The question is which of 11 crystals of space group P6/mmm has a density of 7.8 g/cm³, within 0.2 g/cm³. The density was calculated for one candidate at a time, with r2SCAN in VASP. The mean atomic mass of each candidate is already known and is listed below.

| candidate | mean atomic mass (u) |
|---|---|
| BaC2 | 54 |
| CaHg2 | 147 |
| ZnN2 | 31 |
| NaAlGa3 | 52 |
| YCu5 | 68 |
| CaAl2 | 31 |
| LaZn3Pb2 | 125 |
| LaAg2 | 118 |
| ScCo3B2 | 41 |
| LaB2 | 54 |
| KAs4BrO6 | 43 |

The choice of the next candidate is guided by earlier results for crystals of space group P6/mmm, in which a higher mean atomic mass mostly coincided with a higher density.

For the first candidate, NaAlGa3, the density comes out as 4.5 g/cm³. Since the result is below the target, I chose a crystal with a higher mean atomic mass, namely LaAg2 (118 u), which gave 7.9 g/cm³. This is the crystal in question, and the search ends after two runs.